This search looks for the share of Sn replaced by Si that brings the Debye temperature of Sn (diamond) to 330 K, to within 20 K, using PBEsol in VASP 6.6.1. Because runs can only be performed at 0, 37.5, 50, 87.5 and 100 %, the question comes down to choosing among these settings.

A first calculation at 100 % yields 625 K. The search began at the edge of the range, where the result turned out too high. That narrowed the options to settings on one side only, and the following run, with 87.5 %, gives 491 K. That moved in the right direction without quite getting there, and a run further on at 50 % gives 320 K. That is within the tolerance, so the search ends there, after three runs. An interpolation between the runs puts the point of exactly 330 K at roughly 52.2 %.

The table below lists every run described above, in the order in which it was carried out.

| share replaced (%) | elastic Debye temperature (K) |
|---|---|
| 100 | 625 |
| 87.5 | 491 |
| 50 | 320 |